# Finding the strain along [100] under uniaxial stress at which SrO2 (I4/mmm) reaches a target volume per atom

Finding the strain along [100] under uniaxial stress at which the volume per atom of SrO2 (I4/mmm) is 14.05 Å³, within 0.01 Å³, took several r2SCAN calculations in the unnamed code, which I describe below. Runs are possible only at -2, -1, 0, +1 and +2 %, so that is the set of settings to choose from.

The first run, at 0 %, gave 13.92 Å³. Since the value was too low and stretching a crystal usually gives it more volume, the sensible next step was +2 %. It gave 14.05 Å³. Since this lies within the tolerance, the search was complete after two runs.